Aim: find which of 10 crystals that contain aluminium reaches a density of 4.98 g/cm³, give or take 0.08 g/cm³. Method PBE+D4, program VASP, one crystal at a time. The candidates with their known mean atomic mass:

| candidate | structure | mean atomic mass (u) |
|---|---|---|
| AlBiS3 | P3m1 | 66.43 |
| Al2AsP | R3m | 39.96 |
| Al2AsP | P3m1 | 39.96 |
| Li2ZnAl | Pmma | 26.56 |
| AlAs | zinc blende | 50.95 |
| AlGa2As3 | Imm2 | 65.20 |
| AlGaIn2As4 | Pmm2 | 78.25 |
| Al5AuS8 | F-43m | 42.03 |
| AlP | zinc blende | 28.98 |
| LaAl2BiO6 | R32 | 49.78 |

I go by a trend from earlier results for crystals that contain aluminium: the ones with a higher mean atomic mass mostly also have a higher density. Run 1 is AlAs, giving 3.72 g/cm³. The result is too low. Next is AlBiS3, with a mean atomic mass of 66.43 u, which is higher. It gives 4.67 g/cm³. Since the value is too low, I pick AlGaIn2As4, whose mean atomic mass is higher at 78.25 u. Result: 5.10 g/cm³. Stopping the search. The rule I followed, together with the results so far, points to a mean atomic mass between 66.43 u and 78.25 u for the crystal I am after. I have no untried candidate in that window. Of everything I computed, AlGaIn2As4 came closest, at 5.10 g/cm³.